# Adjusting the biaxial strain in the (0001) plane to reach a target band gap in AlInS3 (R3c)

Here we search for the biaxial strain in the (0001) plane that gives AlInS3 (R3c) a band gap of 2.282 eV, to within 0.020 eV. The calculations are done with G0W0@PBE, using VASP. Before these calculations, the crystal structures had been relaxed with PBEsol. It helps to know from the start that runs are possible only at -1, 0, +1 and +2 % and at no setting in between.

As a starting point we choose 0 %, and the calculation gives 2.566 eV. This is too high. From one run alone we cannot tell which way to move, so a second run is made at −1 %. It gives 2.674 eV. A linear estimate from the last two runs puts the target at about +2.6 %. The nearest setting we can use is +2 %, which gives 2.280 eV. Because this is within the tolerance, the search is finished after three runs.

The table below lists every run described above, in the order in which it was made.

```
strain (%),band gap (eV)
0,2.566
-1,2.674
2,2.280
```